For MgO (rock salt), the goal is a volume per atom of 9.637 Å³ within 0.008 Å³, and PBEsol calculations in SIESTA 5.4.2 are used to find the strain along [111] under uniaxial stress that achieves it. Runs were possible at 0, +0.75, +1.5 and +2.25 % and at no other settings, which limits the question to these points.

At 0 %, the initial run gives 9.530 Å³. The value so far was too low. Because stretching a crystal usually gives it more volume, the next run used +0.75 %, which gave 9.583 Å³. Following a linear estimate of about +1.51 % from the last two runs, we take the closest available setting, +1.5 %, which gives 9.637 Å³. The result falls within the tolerance, which ends the search after three runs.